We look for the share of Sb replaced by As that brings the estimated Vickers hardness of Al3GaSb4 (Pm) to 4.34 GPa within 0.08 GPa, using PBEsol in VASP 6.6.1. The set of possible settings consists of 0, 25, 50, 75 and 100 % and nothing in between.

The first run, at 75 %, gives 5.35 GPa.

That is too high, and one run does not show which way to go, so we try 25 %. It gives 4.63 GPa.

A linear estimate puts the target at about 5 %. The closest available setting is 0 %, which yields 4.33 GPa.

That is close enough to the target 4.34 GPa, and the search ends. It takes three runs in total.